Among 11 crystals that contain indium, the one with a transverse speed of sound of 2.747 km/s, within 0.020 km/s, was sought by calculating one candidate after another with PBE+D3(BJ) in CP2K.

The following table gathers the volume per atom of the candidates, taken from earlier calculations.

```
candidate          volume per atom (Å³)
InAlSb2 (P-4m2)                   32.18
AlIn2As3 (P3m1)                   26.65
InP (zinc blende)                 25.78
In2Te5 (I4/m)                     34.02
InN (zinc blende)                 15.97
AlGaIn2Sb4 (I-4)                  32.04
GaIn2N3 (I-4m2)                   14.42
InP (wurtzite)                    25.79
AlInAs2 (P-4m2)                   25.58
In4SbP3 (P-43m)                   27.97
InAlSb2 (P3m1)                    32.17
```

Among crystals that contain indium, a larger volume per atom has mostly gone along with a lower transverse speed of sound in earlier results, which served as a guide in this search.

The search begins with AlIn2As3, which gives a transverse speed of sound of 2.437 km/s. Since the result lies below the target, the next candidate has a smaller volume per atom. It is AlInAs2, at 25.58 Å³, and it gives 2.621 km/s. As the result falls short of the target, InN, with a smaller volume per atom of 15.97 Å³, is calculated next and gives 2.746 km/s. That matches 2.747 km/s within the tolerance, so this crystal is the one being looked for.